Al5InN6 (P3m1): the pressure that gives a mean nearest-neighbour distance of 1.865 Å within 0.003 Å is sought. Each run uses PBEsol in VASP. The available settings are 0, 5, 10, 15 and 20 GPa, and no others can be run.

The first calculation, at 5 GPa, returns 1.893 Å. As pressure usually brings the atoms closer together, a value that is too high calls for a step toward 10 GPa. That run gives 1.879 Å. Straight-line estimate: 15.0 GPa. Next run at 15 GPa, the nearest available, returns 1.867 Å. This result is close enough to 1.865 Å, and the search ends.